Target: Fermi velocity of V3Ag (Cu3Au type) equal to 2.49 ×10⁵ m/s, within 0.01 ×10⁵ m/s. The pressure needed is found from PBEsol calculations in SIESTA. The available settings are limited to 0, 2.5, 5 and 7.5 GPa.

At 0 GPa, 2.40 ×10⁵ m/s is obtained. With the first value too low and the first setting already at the edge of the range, all remaining candidates lie on one side. The run at 5 GPa followed, giving 2.46 ×10⁵ m/s.

A straight line through the last two runs reaches the target at about 7.5 GPa. The nearest available setting, 7.5 GPa, gives 2.50 ×10⁵ m/s. The value is within the tolerance, and the search was stopped here, after three runs.